To find the biaxial strain in the (001) plane at which the density of LaPd3 (Cu3Au type) is 10.36 g/cm³, within 0.02 g/cm³, I ran a series of calculations with r2SCAN in the unnamed code. Runs are possible only at -3.6, -2.4, -1.2 and 0 %, so that is the set of settings to choose from.

My starting point was 0 %, and the result there was 10.26 g/cm³.
Since the value was too low and stretching a crystal usually lowers its density, the sensible next step was -2.4 %. It gave 10.50 g/cm³.
Drawing a straight line through the last two results puts the target at roughly -1.0 %. The closest setting I could use was -1.2 %, and there the result was 10.37 g/cm³.
Since this lies within the tolerance, the search was complete after three runs.